This page tracks a search among 10 crystals that contain copper. The goal is a Young's modulus of 188 GPa, give or take 2 GPa. Candidates are calculated one by one with MEAM in LAMMPS. The volume per atom of every candidate is already known from earlier calculations. Here they are.

```
candidate,structure,volume per atom (Å³)
Co7Cu,C2/m,11.23
CoCu,Fd-3m,11.61
NiCu,P4/mmm,11.35
Cu2Pd5,C2/m,13.65
Co5Cu,P-3m1,11.23
NiCu6,C2/m,11.66
CoCu4,C2/m,11.76
Co2Cu,P-3m1,11.39
CoCu3,Pmmm,11.77
Co3Cu4,R-3m,11.63
```

Earlier results for crystals that contain copper show a trend. Those with a larger volume per atom mostly have a lower Young's modulus. We use this to guide the choice. For CoCu4, the first candidate, we get 148 GPa. This is too low. So we pick a crystal with a smaller volume per atom: Co7Cu, at 11.23 Å³. It gives 211 GPa. From a linear estimate, the target sits at a volume per atom of about 11.42 Å³. Co2Cu (11.39 Å³) is the closest candidate left. We get 188 GPa. This is the crystal the search was after. It took three runs to find it.